At which pressure does the lattice parameter c of RbPbI2Br (Pmmm) reach 8.121 Å, within 0.010 Å? We answer this with LDA calculations in GPAW 26.7.0. Our calculations admit no settings other than 0, 2, 4 and 8 GPa.

We start the search at 0 GPa, which gives 8.205 Å. So far the value is too high. Given that pressure usually shortens the lattice parameters, the search turns to 2 GPa, where the calculation yields 8.115 Å. This lies within the tolerance, and the search ends after two runs.